# Search over biaxial strain in the (001) plane for a prescribed mean nearest-neighbour distance of MgAgSb (half-Heusler)

To identify the biaxial strain in the (001) plane giving a mean nearest-neighbour distance of 2.866 Å (tolerance 0.001 Å) for MgAgSb (half-Heusler), we performed MACE-MPA-0 calculations in MACE at several settings. Runs are available at -1.2, 0, +1.2 and +2.4 % and at no other settings.

The first run, at 0 %, gives 2.850 Å.

The value obtained so far is too low. Since stretching a crystal usually moves its atoms apart, the next run was made at +2.4 %, which gives 2.866 Å.

This lies within the tolerance, and the search ends here.